Which of 11 films with (100) faces has an ionisation energy of 5.9 eV, within 0.1 eV? This is answered by calculating the ionisation energy of one candidate at a time, with r2SCAN+D3(BJ) in the unnamed plane-wave code.

Listed below is the band gap for each candidate, known from calculations carried out earlier.

```
candidate        crystal structure    film  band gap (eV)
ZnCd2Se2S(100)               I-4m2   4.2 Å            2.3
ThGeO4(100)               I4_1/amd  10.9 Å            4.4
CdSO4(100)                  Pmn2_1   6.5 Å            3.7
LaScO3(100)                   Pnma   5.8 Å            3.8
BaCdPF(100)                 P4/nmm   8.7 Å            1.4
Sr2HfSnO6(100)                I4/m  11.3 Å            3.3
Ag2HgGeSe4(100)              I-42m   5.9 Å            1.4
Zn2GeSnAs4(100)                I-4   5.7 Å            0.2
ZrHfO4(100)                   Pmmn   3.6 Å            4.2
GaAlN2(100)                  P-4m2   7.9 Å            2.3
ZnO(100)                  P4_2/mnm   8.3 Å            1.5
```

Among films with (100) faces, earlier results suggest that a larger band gap mostly goes with a higher ionisation energy. The search uses this to choose the next candidate.

1. For the first candidate, CdSO4(100), the calculation gives 7.9 eV.
2. Too high, so the next choice is BaCdPF(100), whose band gap is smaller (1.4 eV). The result is 3.7 eV.
3. Too low, so the next choice is Sr2HfSnO6(100), whose band gap is larger (3.3 eV). The result is 6.3 eV.
4. To bring the result down, the search picks a crystal with a smaller band gap: ZnCd2Se2S(100) (2.3 eV). It gives 5.9 eV.

This crystal meets the target of 5.9 eV, which ends the search.